Finding the biaxial strain in the (10-10) plane that gives SiC (P6_3mc) a wanted density

Using r2SCAN in VASP, the density of SiC (P6_3mc) is calculated at several values of the biaxial strain in the (10-10) plane until it comes to 3.198 g/cm³, within 0.005 g/cm³. The calculations are limited to -1, -0.5, 0, +0.5 and +1 %, and no other settings are possible.

At +1 % the result is 3.170 g/cm³.

Current value: too low. Because stretching a crystal usually lowers its density, the search moves toward +0.5 %. Result: 3.197 g/cm³.

That is close enough to the target 3.198 g/cm³, and the search ends after two runs.